Our task is to find, among 15 crystals that contain tungsten, a crystal with a formation energy of −0.703 eV/atom, within 0.100 eV/atom. Each candidate gets its own r2SCAN calculation in VASP. The table below collects the mean nearest-neighbour distance of each candidate, as earlier calculations give it.

```
candidate,mean nearest-neighbour distance (Å)
V2WMoSi8 (Cmm2),2.555
Ti2NbWO8 (C222),1.967
W5Mo2N7 (P-6m2),2.171
RhIrW2 (Pmma),2.715
W2Mo (Immm),2.641
TaWMoN3 (Amm2),2.184
HfW2MoSi5 (Cm),2.589
Cu2WSnO6 (R-3),1.965
WMoSi4 (Cmme),2.585
W2SiGe (Pmm2),2.523
TiW3Si8 (Immm),2.606
HfWO5 (Pmc2_1),1.847
W3Mo2Si10 (Fmmm),2.586
Ta2W4C3N3 (Cm),2.191
TiAlWC (P-6m2),2.280
```

We lean on a trend from earlier results. In crystals that contain tungsten, the ones with a larger mean nearest-neighbour distance mostly show a higher formation energy, and that tells us where to look.

The first candidate is TiW3Si8, which gives −0.326 eV/atom. Since we're above the target, we try W2SiGe, with its smaller mean nearest-neighbour distance of 2.523 Å. It gives 0.116 eV/atom. The result for W2SiGe moves away from the target, against the rule of thumb, so mean nearest-neighbour distance is not all that matters. We keep searching. Since we're above the target, we try TiAlWC, with its smaller mean nearest-neighbour distance of 2.280 Å. It gives −0.502 eV/atom. The linear estimate from our last two results points to a mean nearest-neighbour distance of about 2.201 Å. We take Ta2W4C3N3, nearest at 2.191 Å, and get −0.572 eV/atom. If we draw a straight line through the last two points, the target sits near a mean nearest-neighbour distance of 2.024 Å. The closest remaining candidate is Ti2NbWO8, at 1.967 Å, and it gives −2.794 eV/atom. A straight line through the last two results aims at a mean nearest-neighbour distance near 2.178 Å. So we run TaWMoN3, whose mean nearest-neighbour distance of 2.184 Å is the closest left, and get −0.656 eV/atom. This crystal fits −0.703 eV/atom, and the search ends here after six runs.